Finding which of the crystals that contain nickel reach a wanted maximum zone-centre phonon frequency without LO shift

Among 12 crystals that contain nickel, a crystal with a maximum zone-centre phonon frequency without LO shift of 252.53 cm⁻¹ is sought, with a tolerance of 9.00 cm⁻¹. Each candidate is calculated in turn, using PBEsol in GPAW. Earlier calculations give the volume per atom of every candidate. These values are collected in the table below.

\begin{tabular}{lrr}
\hline
candidate & structure & volume per atom (Å³) \\
\hline
CdNi3C & Pm-3m & 11.049 \\
NiAg3 & P4/mmm & 15.019 \\
TiNiSi2 & Pmmn & 13.059 \\
NiW2 & fluorite & 15.540 \\
HfNiGe & half-Heusler & 16.233 \\
FeNiF4 & Cmmm & 11.545 \\
NiMo & WC type & 12.974 \\
AlNi & CsCl type & 11.783 \\
AlNiCu & Imm2 & 11.779 \\
AlGaNi2 & Heusler & 11.862 \\
Ti2Ni & antifluorite & 15.995 \\
MnNi2Si & Heusler & 11.149 \\
\hline
\end{tabular}

Among crystals that contain nickel, a larger volume per atom mostly goes with a lower maximum zone-centre phonon frequency without LO shift, as earlier results show. The search uses this to choose the next candidate.

The first calculation is for CdNi3C. It yields a maximum zone-centre phonon frequency without LO shift of 558.13 cm⁻¹. Since the result lies above the target, a crystal with a larger volume per atom is taken next: HfNiGe, at 16.233 Å³, which gives 250.59 cm⁻¹. This crystal is therefore the one that was sought.